This section searches 10 crystals that contain vanadium for one whose density is 6.644 g/cm³, within 0.300 g/cm³. Each candidate is calculated in turn with PET-OMat-S in UPET 0.3.1. For every candidate, the mean atomic mass is known in advance. The values are as follows.

<table>
<tr><th>candidate</th><th>mean atomic mass (u)</th></tr>
<tr><td>TaV (P-3m1)</td><td>115.95</td></tr>
<tr><td>RbV2BiO6 (I-42m)</td><td>49.23</td></tr>
<tr><td>VIr4W3 (Imm2)</td><td>171.42</td></tr>
<tr><td>V2MoN3 (Immm)</td><td>39.98</td></tr>
<tr><td>Sc2V2CoCu (P4/mmm)</td><td>52.38</td></tr>
<tr><td>V2WO8 (Cmm2)</td><td>37.61</td></tr>
<tr><td>LuVHg (I4mm)</td><td>142.17</td></tr>
<tr><td>V8Al2C3N3 (P3m1)</td><td>33.72</td></tr>
<tr><td>VMn2Si (Heusler)</td><td>47.23</td></tr>
<tr><td>Nb5VCoRh (Pmm2)</td><td>84.66</td></tr>
</table>

The search is guided by earlier results for crystals that contain vanadium, in which those with a higher mean atomic mass mostly also have a higher density.

1. For the first candidate, VIr4W3, the calculated density is 18.915 g/cm³.
2. This is too high, so a crystal with a lower mean atomic mass is next: V8Al2C3N3, whose mean atomic mass is 33.72 u. It gives 5.375 g/cm³.
3. A straight line through the last two results puts the target at a mean atomic mass of about 46.63 u. Of the candidates left, VMn2Si comes nearest (47.23 u), and it gives 6.859 g/cm³.

This matches the target of 6.644 g/cm³, so the search stops with this crystal.